This section concerns the biaxial strain in the (10-10) plane needed for the strain normal to the plane of Cu7Ag (P-6m2) to reach 0.7 %, within a tolerance of 0.2 %. I ran MACE-MPA-0 calculations in MACE at successive settings. Calculations can be carried out only at the following settings: -1.5, -0.75, +0.75 and +1.5 %.

I started the search at -1.5 %, which gave 1.6 %. Given that a crystal that is stretched in a plane usually gets thinner across it, and that the value so far was too high, the appropriate next setting was -0.75 %. At this setting I found 0.8 %. The result agrees with the target within the tolerance, and the search was complete after two runs.